For LaN (rock salt), we search for the share of La replaced by Y that brings the lattice parameter a to 5.2176 Å, allowing a deviation of 0.0200 Å. All runs use MS-B86bl in VASP 6.6.1. Only the following settings are available for runs: 0, 25, 50, 75 and 100 %.

The run at 75 % comes first and gives 5.0230 Å.

We are below the target and do not yet know in which direction the value rises, so a second run is made at 100 %. It yields 4.9108 Å.

Drawing a straight line through the last two results, we expect the target near 32 %. We run at 25 %, the closest setting available, and obtain 5.2163 Å.

Since this is within the tolerance, the search is finished after three runs.